This search looked for a crystal among 11 crystals that contain copper whose density of states at the Fermi level was 0.92 states/eV per atom to within 0.03 states/eV per atom. Each candidate was calculated separately with PBE in CP2K 2026.2.

For each candidate, volume per atom was available from earlier calculations and is shown here.

<table>
<tr><th>candidate</th><th>volume per atom (Å³)</th></tr>
<tr><td>CdCuSn2O6 (R3)</td><td>12.815</td></tr>
<tr><td>GaInCuO4 (R3m)</td><td>12.227</td></tr>
<tr><td>NiCu (I4_1/amd)</td><td>11.514</td></tr>
<tr><td>FeCuSi4 (R-3m)</td><td>13.820</td></tr>
<tr><td>Al2CuAg (P2/m)</td><td>15.489</td></tr>
<tr><td>CuPdSi4 (R-3m)</td><td>15.845</td></tr>
<tr><td>Ba2CuTe3 (P-6)</td><td>49.465</td></tr>
<tr><td>NiCuSi4 (R-3m)</td><td>14.369</td></tr>
<tr><td>ZrTiCu2 (Pmma)</td><td>16.309</td></tr>
<tr><td>ZrTaCu2 (Pmma)</td><td>16.426</td></tr>
<tr><td>ZrHfCu2 (Pmma)</td><td>17.460</td></tr>
</table>

In earlier results for crystals that contain copper, a higher density of states at the Fermi level was mostly found where the volume per atom was larger. This trend guided the search.

FeCuSi4 was calculated first and gave 0.32 states/eV per atom.

To bring the value up toward the target, ZrHfCu2 was taken next for its larger volume per atom of 17.460 Å³. The result was 0.90 states/eV per atom.

Its result lay close enough to the target of 0.92 states/eV per atom, so this was the crystal that was looked for.